Target: a band gap of 0.709 eV, within 0.100 eV, among 11 crystals of four elements. Candidates are computed one by one using r2SCAN in VASP. Structures were relaxed beforehand with PBE.

The known mean atomic mass of each candidate:

```
candidate    structure  mean atomic mass (u)
Ba2ScTaO6         Amm2                    60
Ba2HfVO6        P4/mmm                    60
SmTiSO2         P4/mmm                    52
LiGaIr4O8        F-43m                    70
Sc4Zr2TiO12        R-3                    32
SrMoGeO6          P312                    39
SnPb5Se2S4        C2/m                   120
BaSrTi2O6        Fm-3m                    42
KLi2AuO2          Imm2                    47
Fe2Ni2PdPt3       Pmm2                   115
BaCaZr2O6         P4mm                    46
```

Earlier results show that, for crystals of four elements, the band gap is mostly smaller when the mean atomic mass is higher. This guides which candidate comes next.

The search begins with Sc4Zr2TiO12, at 3.420 eV.

Too high. Next is LiGaIr4O8, with the higher mean atomic mass of 70 u, giving 0.645 eV.

The result is within tolerance, so this is the crystal sought, and the search ends after two runs.